# Finding a crystal with a chosen change in volume per atom among point defects in crystals that contain cobalt

There are 9 point defects in crystals that contain cobalt to choose from. The target is a change in volume per atom of -1.37 %, with a tolerance of 0.20 %. The candidates are calculated one after another with rSCAN in GPAW 26.7.0.

For each candidate, the distance to the site's neighbours is already known from earlier work. The table shows these values.

\begin{tabular}{lrrr}
\hline
candidate & crystal structure & defect & mean distance to neighbours (Å) \\
\hline
Co2PdPtSi2 & P-4m2 & 25\% Cu & 2.3779 \\
Co4SiGe3 & R3 & 25\% Zn, +1\% biaxial strain in the (0001) plane & 2.6605 \\
CoP3 & Im-3 & Ir-doped, cell of 32 atoms & 2.3197 \\
MnCo2 & CdI2 type & Ni-doped, cell of 27 atoms & 2.4367 \\
ScCo3B2 & P6/mmm & 25\% C & 1.9756 \\
CoCu5 & P-3m1 & 20\% Pd & 2.6239 \\
CoSi & R3 & 25\% Fe, +1.6\% biaxial strain in the (111) plane & 2.5250 \\
Co3S4 & Fd-3m & 12.5\% Te & 2.4621 \\
VCoSi & half-Heusler & 25\% Ti & 2.3997 \\
\hline
\end{tabular}

We use a trend to guide the search. For point defects in crystals that contain cobalt, earlier results link a larger distance to the site's neighbours to a larger change in volume per atom in most cases.

The first candidate is VCoSi with 25% Ti. Its change in volume per atom comes out as 2.06 %. Since the value is too high, the search moves to a smaller distance to the site's neighbours. The next candidate is ScCo3B2 with 25% C, with 1.9756 Å. It gives -1.27 %. The target of -1.37 % is met within the tolerance. The search over crystals took two runs.